For KCl (rock salt), we search for the pressure that yields a mean nearest-neighbour distance of 3.0822 Å within 0.0100 Å, running PW91 calculations in Quantum ESPRESSO. Only the settings 0, 2, 4 and 8 GPa enter the calculations, so the answer must come from among them.

At 0 GPa, the first calculation yields 3.1757 Å. The value so far is too high. Since pressure usually brings the atoms closer together, the search moves to 2 GPa, which gives 3.0768 Å. The value now falls within the tolerance, which ends the search after two runs. From an interpolation between the runs, exactly 3.0822 Å falls at about 1.89 GPa.